Which of the 11 films that contain phosphorus reaches an electron affinity of 3.6 eV, within 0.1 eV? The candidates are calculated in turn with RPBE, using SIESTA 5.4.2. The calculations use structures that had previously been relaxed with PBE. For each candidate, the band gap has already been calculated. These values are collected in the following table.

```
candidate,crystal structure,film,band gap (eV)
In5AsP4(100),Imm2,4.2 Å,1.926
In5As2P2N(11-20),R3m,6.2 Å,0.654
AlGa4P5(100),I-4m2,3.9 Å,2.059
Ga2AsP(11-20),R3m,6.0 Å,0.459
La2ZnP2Te(11-20),P-6m2,9.2 Å,1.150
Ga2In3As2P3(100),Imm2,8.3 Å,1.247
Al5As4P(100),Imm2,6.0 Å,0.288
AlGaPN(11-20),P3m1,7.1 Å,1.202
BP(10-10),wurtzite,11.1 Å,0.655
GaAlP2(11-20),R3m,3.9 Å,2.172
AlB2P3(11-20),P3m1,6.8 Å,0.756
```

Among films that contain phosphorus, a larger band gap has mostly been found together with a smaller electron affinity in earlier results. The search makes use of this.

Starting with Al5As4P(100), the electron affinity is found to be 4.8 eV. Since the value lies above the target, In5AsP4(100) follows, with its larger band gap of 1.926 eV. It yields 3.2 eV. This is too low, so a crystal with a smaller band gap is chosen next: Ga2In3As2P3(100), with a band gap of 1.247 eV. It gives 3.6 eV. With this value the target of 3.6 eV is met within the tolerance, and this crystal is taken as the one sought.